We look for the share of Si replaced by Bi at which NiSi2 (fluorite) has a lattice parameter a of 5.37 Å. A deviation of up to 0.02 Å is accepted. The calculations use LDA in VASP. Runs can be carried out at 0, 6.25, 12.5 and 25 % and at no other settings.

The first setting tried is 12.5 %. The calculation gives 5.56 Å.

The result is above the target. A single run gives no direction. So a second run follows at 6.25 %, and it gives 5.46 Å.

A linear estimate from the last two runs puts the target near 0.6 %. The closest setting that can be used is 0 %. The run there gives 5.36 Å.

The result lies within the tolerance. The search took three runs in total.